Finding a crystal with a target elastic constant C13 among crystals of space group P3m1

We want to find, among 15 crystals of space group P3m1, one with an elastic constant C13 of 26.0 GPa (within 2.0 GPa). Each candidate is calculated in turn using PBEsol in GPAW.

For each candidate we already have the volume per atom from earlier calculations:

```
candidate   volume per atom (Å³)
Si2PbC3                     12.7
TiAl2Pt                     15.5
ZnCd2Te2Se                  29.8
ScAlN2                      12.3
CaMgTe2                     38.0
CaZnTeSe                    31.5
SiPbC2                      13.9
MgZnCdSe3                   25.4
MgBeHg2Te4                  31.1
AlInSbP                     27.0
LaLuO3                      14.3
B2SbAs                      15.6
B3BiSbAs                    17.1
Sn2PbC3                     16.6
MgHg2S3                     24.5
```

Earlier results show that, for crystals of space group P3m1, those with a larger volume per atom mostly have a lower elastic constant C13. The choice of candidates follows this.

For the first calculation I took ScAlN2. The result is 133.5 GPa.

Since the result is too high, I moved to a crystal with a larger volume per atom, namely CaMgTe2 (38.0 Å³), which gives 26.1 GPa.

This crystal matches the target within tolerance, which ends the search.